**Search among films that contain sodium for a target ionisation energy**

This section describes a search among 15 films that contain sodium for an ionisation energy of 6.3 eV, with a tolerance of 0.2 eV. Calculations are performed with LDA in GPAW 26.7.0, one candidate at a time.

The band gap of each candidate, known from earlier calculations, is listed below.

| candidate | crystal structure | film | band gap (eV) |
|---|---|---|---|
| KNa2AgH4(110) | – | 10 Å, Ag at the surface | 0.962 |
| NaF(001) | rock salt | 6.8 Å | 5.876 |
| NaAlSi(100) | P4/nmm | 4.1 Å | 0.318 |
| RbKNa2H4(110) | – | 10 Å, Rb at the surface | 2.319 |
| Na4Br2O(001) | I4/mmm | 21.8 Å | 2.127 |
| NaAg2SbS4(100) | I-42m | 15.2 Å | 0.802 |
| KNaH2(110) | P4/mmm | 7.7 Å | 2.425 |
| NaLaO2(11-20) | R-3m | 7.2 Å | 2.452 |
| Na3Bi(0001) | P6_3/mmc | 9.6 Å | 0.178 |
| Na2BrCl(11-20) | R-3m | 4.0 Å | 4.059 |
| NaLuS2(11-20) | R-3m | 5.7 Å | 1.641 |
| NaCNO(11-20) | R3m | 3.5 Å | 4.948 |
| Na2S(110) | antifluorite | 11.3 Å | 2.160 |
| KNa2TlH4(110) | – | 10 Å, Tl at the surface | 1.363 |
| NaYF4(11-20) | R-3m | 3.8 Å | 6.530 |

Earlier results for films that contain sodium show that those with a larger band gap mostly have a higher ionisation energy. This is used to guide the choice of candidates.

1. As the first candidate, NaCNO(11-20) is calculated, and its ionisation energy comes out as 6.9 eV.
2. The last result exceeds the target. A candidate with a smaller band gap is therefore calculated: Na2BrCl(11-20) (4.059 eV), which yields 6.4 eV.

With this result inside the tolerance, the crystal is identified as the one sought, after two runs.